**Finding the biaxial strain in the (100) plane that gives Ga3InN4 (Cm) a set density**

The biaxial strain in the (100) plane is sought at which the density of Ga3InN4 (Cm) comes to 6.770 g/cm³ (tolerance 0.030 g/cm³). Method: PET-OMAD-S+D3(BJ) in UPET. Runs can be made at -3, -1.5, 0, +1.5 and +3 % only.

The run at +1.5 % comes out at 6.352 g/cm³. Because stretching a crystal usually lowers its density, a value that is too low calls for −1.5 %. Result: 6.626 g/cm³. A straight line through the last two runs reaches the target near −3.1 %. The nearest available setting, −3 %, gives 6.770 g/cm³. This is within the tolerance of the target, so the search ends.

The runs are listed below in the order in which they were made.

```
strain (%)  density (g/cm³)
1.5                   6.352
−1.5                  6.626
−3                    6.770
```